This entry determines the biaxial strain in the (100) plane at which the volume per atom of Ni2B (I4/mcm) reaches 8.61 Å³, within 0.02 Å³, using PBE calculations in Quantum ESPRESSO. Calculations are available only at the following settings: -2, -1, 0, +1 and +2 %.

The search begins at 0 %, with a result of 8.80 Å³.

The value so far is too high. Since stretching a crystal usually gives it more volume, the next setting is −1 %, on the side this points to. It gives 8.71 Å³.

The last two runs, joined by a straight line, point to roughly −2.1 %. −2 % is the closest setting available and yields 8.62 Å³.

The search is complete after three runs, since the result lies within the tolerance.